### Adjusting the biaxial strain in the (110) plane to reach a target density in HfN (rock salt)

For HfN (rock salt), we want to find the biaxial strain in the (110) plane at which the density comes to 13.72 g/cm³, within 0.03 g/cm³. We answer this with calculations using PBEsol in VASP. To answer this, we work with a short list of settings: -1.2, 0, +1.2 and +2.4 %. No other settings can be used for the runs.

We begin at +1.2 %. This first run gives 13.91 g/cm³.

At this point the result is too high. Here a basic fact helps us: stretching a crystal usually lowers its density. Following it, we choose +2.4 % for the next run and obtain 13.70 g/cm³. That result lies within the tolerance, and we can stop here. The search took two runs.